The task is to find which of 12 crystals that contain selenium has a minimum direct gap of 1.38 eV, to within 0.10 eV. We work through the candidates one by one. The calculations use PBE in FLEUR. The structures used here come from an earlier relaxation with LDA.

Below is the known mean atomic mass for each candidate.

| candidate | structure | mean atomic mass (u) |
|---|---|---|
| PbSe | rock salt | 143.09 |
| Mg2SeS | R3m | 39.91 |
| K2Se | antifluorite | 52.39 |
| MgZnSe2 | P3m1 | 61.91 |
| LiInSe2 | I4/mcm | 69.93 |
| BeSe | zinc blende | 43.99 |
| GeSe | R3m | 75.80 |
| Zn6SeS5 | P3m1 | 52.63 |
| ZnSe | wurtzite | 72.18 |
| Cu2Se | Pn-3m | 68.69 |
| NaNbSeS | P-6m2 | 56.73 |
| Ge3TeSeS | P3m1 | 76.09 |

Among crystals that contain selenium, a higher mean atomic mass mostly goes with a smaller minimum direct gap. This is known from earlier results. It guided my choice.

Our first candidate is BeSe, with a calculated minimum direct gap of 4.62 eV.

The value is too high, so the next crystal needs a higher mean atomic mass. We try PbSe (143.09 u) and get 0.15 eV.

The value is too low, so the next crystal needs a lower mean atomic mass. We try GeSe (75.80 u) and get 0.28 eV.

This is too low. So we pick a crystal with a lower mean atomic mass: Zn6SeS5, with 52.63 u. It gives 1.86 eV.

A linear estimate from the last two results gives a mean atomic mass of about 59.67 u. MgZnSe2 is the closest of the remaining candidates, with 61.91 u. It gives 1.80 eV.

Since the result is too high, we look for a higher mean atomic mass. LiInSe2 has 69.93 u. Its result is 1.37 eV.

That matches the target of 1.38 eV within the tolerance. The search ends with this crystal.